Which of 15 crystals of four elements has an effective electron mass of 0.18 mₑ, within 0.04 mₑ? The effective electron mass is calculated with PBEsol in GPAW, one candidate at a time.

Earlier calculations give the band gap for each candidate, as listed below.

| candidate | structure | band gap (eV) |
|---|---|---|
| LaLuSi2O7 | C2 | 4.67 |
| Rb2B2SeS5 | P2_1 | 1.97 |
| ZnCdSnO4 | Pmma | 0.50 |
| Y2TaNbO8 | P-4m2 | 1.92 |
| Li2AlGaSe4 | Pc | 2.35 |
| KNaSeO4 | P-3m1 | 3.67 |
| Ca2TiSnO6 | I4/m | 3.20 |
| Pb2SbPO6 | Pmm2 | 0.71 |
| K3NaTe2O6 | P-3 | 3.52 |
| RbMgInP2 | P-4m2 | 0.88 |
| K2MgCl2F2 | I4/mmm | 5.04 |
| Hf2SiPbO8 | I-4m2 | 2.18 |
| K2NaAsCl6 | Fm-3m | 3.02 |
| BaHfN2O8 | P-3m1 | 3.08 |
| Ca8Bi4SO | Cmmm | 0.81 |

The choice is guided by earlier results for crystals of four elements: those with a larger band gap mostly have a larger effective electron mass. Starting with Y2TaNbO8, the effective electron mass comes out as 0.47 mₑ. Pb2SbPO6 follows, as its band gap of 0.71 eV is smaller and the last result was too high. The result is 0.36 mₑ. Too high. Next comes ZnCdSnO4, whose band gap is smaller at 0.50 eV, and it gives 0.16 mₑ. The search is complete, since this crystal's result is within the tolerance.